### Selecting from crystals of space group Pm that contain nitrogen on the basis of density

Among 11 crystals of space group Pm that contain nitrogen, we seek one with a density of 4.743 g/cm³ to within 0.070 g/cm³, calculating the density with PET-OMat-S in UPET 0.3.1 for one candidate at a time.

The candidates and their known values of the mean atomic mass are given in the following table.

```
candidate,mean atomic mass (u)
Al2Ga2SbN3,45
AlGaIn2N4,48
AlIn2PN2,53
B4PN3,15
Y2AlBN4,34
Si3Ge3N8,30
AlGaSbN,58
AlGa2BN4,29
Si5PbN8,33
Hf3Si3N8,52
Ga5As2P2N,57
```

In the case of crystals of space group Pm that contain nitrogen, earlier work shows that a higher mean atomic mass is largely associated with a higher density, and the search is steered accordingly.

Si3Ge3N8 is calculated first and gives 4.227 g/cm³.

The result is below the target, so Y2AlBN4, with a higher mean atomic mass of 34 u, is calculated next and gives 4.874 g/cm³.

The last two results, joined by a straight line, point to a mean atomic mass of about 33 u. Among the candidates left, Si5PbN8 is nearest, with 33 u, and gives 4.695 g/cm³.

This crystal thus satisfies the target, and the search ends after three runs in total.